For ZnSe2C2 (Pc), we search for the pressure that brings the lattice parameter a to 4.9992 Å, accepting any result within 0.0200 Å. All runs use PBEsol in GPAW 26.7.0. Runs are available at 0, 2, 4, 6 and 8 GPa and at no other settings.

We begin at 0 GPa and obtain 5.2308 Å.

The value obtained so far is too high. Since pressure usually shortens the lattice parameters, the next run uses 2 GPa, which gives 5.0962 Å.

At 4 GPa, the available setting closest to the linear estimate of 3.4 GPa from the last two runs, the result is 4.9935 Å.

That is within the tolerance, and the search stops here, after three runs in total.